## Determining the biaxial strain in the (100) plane that yields a target minimum direct gap in LaLuAl2O6 (I-42m)

The question considered here is which biaxial strain in the (100) plane brings the minimum direct gap of LaLuAl2O6 (I-42m) to 3.809 eV, to within 0.020 eV. It is answered by calculations in the unnamed plane-wave code with PBEsol. Runs were possible at -2.4, -1.2, 0, +1.2 and +2.4 % only, and the discussion below is confined to these settings.

The first calculation, at -2.4 %, gives 3.882 eV. With the initial run placed at the end of the range and its result lying above the target, every remaining candidate setting lies on a single side. Of these, -1.2 % is taken next, and it gives 3.838 eV.

Linear estimation from the two latest runs suggests a setting of about -0.4 %. The nearest available choice, 0 %, is calculated next and yields 3.796 eV. This lies within the tolerance, and the search therefore ends after three runs.